A search through crystals of four elements for a specific maximum zone-centre phonon frequency without LO shift

Out of 10 crystals of four elements, the goal is one with a maximum zone-centre phonon frequency without LO shift of 783.9 cm⁻¹, within 20.0 cm⁻¹. Candidates are calculated one after another with MACE-MPA-0 in MACE 0.3.16.

The table below gives the known mean atomic mass of each candidate.

| candidate | structure | mean atomic mass (u) |
|---|---|---|
| ZnIn2SiO6 | P-6m2 | 41.91 |
| Mg2CdSe2S | Imm2 | 58.50 |
| MnCoSiGe | P2_1 | 53.65 |
| Ba3ZrRu2O9 | P-3m1 | 56.62 |
| Ba2MnCoO6 | P4/mmm | 48.45 |
| CaTi2ZnO6 | P4/mmm | 29.72 |
| Mg3Zn3Cd2O8 | P3m1 | 38.87 |
| HfTiGe2O6 | I4mm | 46.76 |
| BaZr2SnO6 | I-42m | 53.45 |
| ZrTaSi2Ge2 | C2 | 78.93 |

A rule of thumb from earlier work on crystals of four elements: where the mean atomic mass is higher, the maximum zone-centre phonon frequency without LO shift is mostly lower. This guides the choice here.

For BaZr2SnO6, the first one tried, the maximum zone-centre phonon frequency without LO shift is 743.9 cm⁻¹. That is too low, so the next candidate should have a lower mean atomic mass: Ba2MnCoO6, with 48.45 u. It gives 454.5 cm⁻¹. That goes against the rule of thumb: Ba2MnCoO6 is further from the target, so the mean atomic mass alone doesn't decide it. We are below the target, so I chose CaTi2ZnO6, which has a lower mean atomic mass (29.72 u). The calculation gives 777.8 cm⁻¹. So this crystal is the one, found after three runs.